This section determines the pressure that brings the density of Sc2TaNbO8 (Pnc2) to 6.17 g/cm³ within 0.02 g/cm³. The calculations use MACE-MPA-0 in MACE. The setting must come from the list 0, 4, 8, 12 and 16 GPa, as these are the only values at which a run is possible.

At 0 GPa, the starting point, the calculation yields 5.72 g/cm³. So far the value is too low. Given that pressure raises the density, the search turns to 4 GPa, where the calculation yields 5.84 g/cm³. A straight line through the last two runs reaches the target at about 15.0 GPa. The nearest available setting is 16 GPa, and it gives 6.16 g/cm³. That meets the target: at 16 GPa the value is 6.16 g/cm³, after three runs.